# Memo: minimum direct gap requirement and candidate selection among crystals that contain chromium

Using Quantum ESPRESSO with PBEsol, 11 crystals that contain chromium are screened one at a time for a minimum direct gap of 0.53 eV, within 0.08 eV.

Earlier calculations give the mean nearest-neighbour distance for every candidate, as listed below.

```
candidate,mean nearest-neighbour distance (Å)
Cr2O3 (R-3c),1.956
CrCdO4 (I4_1/amd),1.748
MgCrO4 (I4_1/amd),1.718
LiCr4BiO8 (I-4m2),2.007
CrBO3 (R-3c),1.503
MgCr2O4 (I4_1/amd),1.966
K3NaCr2O8 (P-3m1),1.912
CaCrO4 (I4_1/amd),1.765
CrSi2 (P6_222),2.453
CrSi2 (P6_422),2.453
MgCrO4 (Cmcm),1.712
```

Earlier results for crystals that contain chromium show that those with a larger mean nearest-neighbour distance mostly have a smaller minimum direct gap. This guides the choice of candidates.

1. LiCr4BiO8 was calculated first and gives 1.27 eV.
2. Next, CrSi2 (P6_222), picked for its larger mean nearest-neighbour distance of 2.453 Å because the last value was too high. It returns 0.53 eV.

That matches the target of 0.53 eV, and the search ends after two runs.